At which share of In replaced by Y does the maximum zone-centre vibration frequency of In2O3 (R-3c) reach 637.09 cm⁻¹, within 2.00 cm⁻¹? HSEsol calculations in the unnamed code answer this. The entries for this crystal cover 0, 25, 50, 75 and 100 % and no other settings.

At 25 %, the starting point, the result is 626.09 cm⁻¹.

This is too low, and one run does not show which way to go, so a second run is made at 0 %. It gives 636.22 cm⁻¹. The result lies within the tolerance, and the search stops here.